**Search over biaxial strain in the (0001) plane for a target maximum zone-centre phonon frequency without LO shift in MoSnSe2S2 (P-6m2)**

This entry tracks a search over biaxial strain in the (0001) plane for MoSnSe2S2 (P-6m2). The target is a maximum zone-centre phonon frequency without LO shift of 342.14 cm⁻¹ within 0.80 cm⁻¹, and each run uses rev-vdW-DF2 in VASP 6.6.1. Of all possible settings, only 0, +1, +2 and +3 % can be used in a run.

Run 1, at 0 %, comes out at 354.35 cm⁻¹.

With the starting run at the edge of the range and its value too high, all remaining candidates lie on one side. Result for +2 %: 342.30 cm⁻¹. This meets the tolerance. Search finished.